Among 8 crystals of space group Pm-3m that contain chlorine, one with a band gap of 3.2 eV, within 0.2 eV, is sought. Calculations use PBE0@PBE in GPAW 26.7.0, one candidate per run. Structural relaxation was done separately, with PBEsol, before these runs.

Known mean atomic mass for all candidates is listed below.

```
candidate	mean atomic mass (u)
RbAg3Cl4	68.9
Li4Br3Cl	37.9
Li4BrCl3	26.8
RbK3Cl4	43.1
Ca3AsCl3	43.1
Rb3AgCl4	63.3
K4ICl3	48.7
Rb3KCl4	54.7
```

In earlier results for crystals of space group Pm-3m that contain chlorine, the mean atomic mass and the band gap mostly move in opposite directions. A candidate with a higher mean atomic mass is therefore expected to have a smaller band gap.

Starting with K4ICl3, the calculated band gap is 6.5 eV. The value is too high. Rb3AgCl4, whose mean atomic mass is higher at 63.3 u, gives 4.2 eV. To bring the value down, RbAg3Cl4 (mean atomic mass 68.9 u, so higher) is tried: 3.3 eV. That meets the target within the tolerance. This crystal is the one sought, and the search ends here.